A target volume per atom among crystals of space group Fm-3m that contain oxygen

Among 14 crystals of space group Fm-3m that contain oxygen, we seek one with a volume per atom of 12.00 Å³, allowing a deviation of 0.10 Å³. Each candidate is calculated separately with rSCAN, using VASP.

The table below gives the mean atomic mass of each candidate, which was already known before the search began.

```
candidate  mean atomic mass (u)
K2NbVO6                      32
NaLaSn2O6                    50
BaSrHf2O6                    68
LiRePb2O6                    70
Ba2NaIO6                     52
Ba2ZrSnO6                    58
BaSrTa2O6                    68
NaLaTi2O6                    35
Na2NbVO6                     29
Rb2NbVO6                     41
Li2NbVO6                     25
Rb2NbSbO6                    48
Rb2NbBiO6                    57
Ca2ZrSnO6                    39
```

The choice of candidates followed a trend seen in earlier results for crystals of space group Fm-3m that contain oxygen, where a higher mean atomic mass mostly comes with a larger volume per atom.

1. The search begins with Li2NbVO6, and the calculation gives 11.24 Å³.
2. Since the value lies below the target, the search moves to a higher mean atomic mass and takes K2NbVO6 (32 u), which yields 11.93 Å³.

With this the search ended, since this crystal meets the target of 12.00 Å³, after two runs in total.